Among 11 lead-doped crystals, we look for one with a maximum gap near the Fermi level of 1.8 eV, to within 0.1 eV. Each candidate is calculated in turn, with r2SCAN in VASP. For reference, these are the distances to the site's neighbours of the candidates from earlier calculations.

```
candidate,crystal structure,defect,mean distance to neighbours (Å)
Y2O3,Ia-3,"Pb-doped, cell of 40 atoms",2.376
ZnSnF6,R-3,"Pb-doped, cell of 32 atoms",2.081
GaIn3P4,P-43m,"Pb-doped, cell of 32 atoms",2.714
Na2LiAlH6,Fm-3m,"Pb-doped, cell of 40 atoms",2.136
Al7Sb2P5,R3m,"Pb-doped, cell of 42 atoms",2.723
Sc3InN4,P2/c,"Pb-doped, cell of 32 atoms",2.410
HgS,zinc blende,"Pb-doped, cell of 32 atoms",2.811
CaSe,rock salt,"Pb-doped, cell of 32 atoms",3.039
Al2GaInSb4,Cm,"Pb-doped, cell of 32 atoms",2.945
YSc5N6,Pmmm,"Pb-doped, cell of 24 atoms",2.365
Sc3AlN4,I4/mmm,"Pb-doped, cell of 32 atoms",2.395
```

Earlier results for lead-doped crystals show that those with a larger distance to the site's neighbours mostly have a smaller maximum gap near the Fermi level. We use this to guide the choice. First up is Pb-doped Sc3InN4, with a maximum gap near the Fermi level of 0.8 eV. That is too low, so next we take a crystal with a smaller distance to the site's neighbours: Pb-doped Na2LiAlH6, whose distance to the site's neighbours is 2.136 Å. It gives 1.8 eV. So this is the crystal we wanted, and the search ends here.